At what pressure does the lattice parameter a of NbRu3 (Cu3Au type) reach 3.9084 Å, to within 0.0020 Å? This is answered with a series of MACE-MPA-0 calculations in MACE 0.3.16. Only the settings 0, 2.5, 5, 7.5 and 10 GPa are available for runs in this workflow.

The search begins with a run at 5 GPa. The result is 3.8956 Å.

Because pressure usually shortens the lattice parameters and the current value is too low, the workflow selects 2.5 GPa as the next setting. It returns 3.9079 Å. With this value inside the tolerance, the workflow finishes.